**Tuning the band gap of ZnO (wurtzite) by strain along [0001] under uniaxial stress**

The task is to locate the strain along [0001] under uniaxial stress at which ZnO (wurtzite) reaches a band gap of 0.724 eV, with a tolerance of 0.004 eV. Calculations were done with PBEsol in VASP. Runs are available only at -2, -1, 0, +1 and +2 %.

The first run, at 0 %, gives 0.681 eV. That is too low, and one run does not show which way to go. A second run at -2 % gives 0.722 eV. That is within tolerance of the target, so the search stops here.